The aim is to find the strain along [001] under uniaxial stress at which the minimum direct gap of MgS (rock salt) reaches 3.63 eV, within 0.01 eV. Calculations with PBEsol in GPAW 26.7.0 answer this. Calculations could be carried out at 0, +1, +2 and +3 % and at no other settings.

At +2 %, the calculation yields 3.55 eV.

This undershoots the target. To learn which way to move, we try +1 %. The result is 3.63 eV. This is close enough to the target value of 3.63 eV. The search therefore ends.